Target phonon-limited electron mobility at 300 K normal to the strained plane for Zn2TeS (P-4m2): search over biaxial strain in the (001) plane

Calculations with PBEsol in Quantum ESPRESSO 7.5 are used to determine the biaxial strain in the (001) plane at which the phonon-limited electron mobility at 300 K normal to the strained plane of Zn2TeS (P-4m2) equals 577.7 cm²/(V s), within 1.0 cm²/(V s). The mobility also draws on other calculations: HSE06 bands from VASP, and GGA electron–phonon couplings from Quantum ESPRESSO. Calculations are available only at the following settings: -1.5, 0, +1.5 and +3 %.

Run 1 is made at +1.5 % and gives 562.7 cm²/(V s). Being too low, and with the direction not yet known from one run, the result calls for a second run at +3 %. This gives 555.1 cm²/(V s). A linear estimate based on the last two runs points to about -1.5 %, and the nearest available setting, -1.5 %, yields 577.2 cm²/(V s). The deviation from the target is within the tolerance. The search therefore ends.